Which of 12 crystals that contain molybdenum has an elastic constant C44 of 161.50 GPa, within 6.00 GPa? We calculate the elastic constant C44 with HSE06 in the unnamed code, one candidate at a time.

For each candidate, the formation energy is already known from earlier calculations. The values are collected in the following table.

\begin{tabular}{lrr}
\hline
candidate & structure & formation energy (eV/atom) \\
\hline
V3MoN4 & P-6m2 & -1.0854 \\
NbWMo2 & P4/mmm & -0.1123 \\
TiMo3N4 & P-3m1 & -0.6941 \\
VMo3 & Fm-3m & -0.1147 \\
Nb5WMo4 & P4/mmm & -0.1198 \\
TaMo7 & P4/mmm & -0.0722 \\
TaW2Mo3 & P4/mmm & -0.1144 \\
Pt2WMo & P4/mmm & -0.2363 \\
NiMo3 & Pm-3n & 0.1554 \\
Al2Ru3Mo3 & R32 & -0.2489 \\
VMo2N3 & R32 & -0.6325 \\
TaMoSi & P-62m & -0.6301 \\
\hline
\end{tabular}

We can use what earlier results tell us about crystals that contain molybdenum. In these, the ones with a higher formation energy mostly have a lower elastic constant C44, and this steers the search. First up is Al2Ru3Mo3. Its elastic constant C44 is 120.48 GPa. That is too low, so next we take a crystal with a lower formation energy: TaMoSi, whose formation energy is -0.6301 eV/atom. It gives 160.49 GPa. TaMoSi comes out at 160.49 GPa, which meets the target, so we can stop here after two runs.